This section searches 9 crystals that contain antimony for an effective hole mass of 1.254 mₑ within 0.050 mₑ, calculating one candidate after another with SCAN in VASP 6.6.1. Structures: relaxed with PBE prior to these calculations.

Earlier calculations give the following values of band gap for the candidates.

| candidate | structure | band gap (eV) |
|---|---|---|
| ScAlSb2 | R3m | 1.1 |
| BiSbTe3 | Pmc2_1 | 0.4 |
| Al4SbAs3 | P-43m | 1.0 |
| K4AgAuSb2 | C2/m | 1.3 |
| Al2SbAs | R3m | 0.7 |
| KSbSe2 | P2/c | 1.3 |
| Ta3SbO10 | Pm | 1.4 |
| AlBSbAs | P3m1 | 0.8 |
| Al5Sb4P | R3m | 0.5 |

Among crystals that contain antimony, a larger band gap has in earlier results mostly gone with a larger effective hole mass. The choice of candidates follows this rule.

Calculation begins with ScAlSb2, which gives 0.367 mₑ.

The value is below the target, which calls for a larger band gap. Ta3SbO10, at 1.4 eV, gives 2.286 mₑ.

The result exceeds the target. The next candidate has a smaller band gap: K4AgAuSb2 (1.3 eV), giving 1.276 mₑ.

This crystal is the one sought, and the search ends after three runs.